The task is to find, among 15 crystals that contain tantalum, one whose minimum direct gap equals 1.25 eV to within 0.10 eV. Candidates are calculated one after another with r2SCAN, using VASP. Previous calculations have established the volume per atom of all the candidates, which are summarised in the table below.

```
candidate	volume per atom (Å³)
BaLi2Ta2O7 (I4/mmm)	12.0
TaAsO4 (Cmmm)	12.1
TaAu3Te2S2 (Cmm2)	28.3
TaTlS3 (Pnma)	23.8
Na3TaNb2O9 (Amm2)	12.4
YTaS4 (C2/c)	21.7
LaScTa2O8 (P2)	12.8
Ta2Nb4O15 (Cm)	12.9
LaTaPb2O6 (Fm-3m)	16.0
ScTaO4 (I4_1md)	11.9
LuHf2TaO8 (I-4)	11.3
KLiTa2O6 (Cmmm)	12.4
Rb2TaNbO6 (Pmm2)	13.5
Na2TaNbS6 (R3)	21.5
TaAlSiGeO8 (I-4m2)	10.1
```

The choice of candidates is guided by a trend seen in earlier results for crystals that contain tantalum, in which a larger volume per atom is mostly accompanied by a smaller minimum direct gap. The search starts with Na3TaNb2O9, which gives 2.96 eV. With the value above the target, Na2TaNbS6 is chosen for its larger volume per atom of 21.5 Å³. Its result is 1.33 eV. This crystal is therefore the one sought, and the search ends here.